## Finding the biaxial strain in the (001) plane that gives Rh (fcc) the wanted density

To find at which biaxial strain in the (001) plane the density of Rh (fcc) comes to 11.811 g/cm³, within 0.020 g/cm³, we ran calculations with GFN1-xTB in tblite 0.8.0. Runs are possible at -1.5, -0.75, 0, +0.75 and +1.5 % and at no other setting.

The first run, at 0 %, gives 12.013 g/cm³. The value so far is too high. Since stretching a crystal usually lowers its density, the next run moves to +1.5 %, which gives 11.824 g/cm³. This is within the tolerance, so the search ends here after two runs.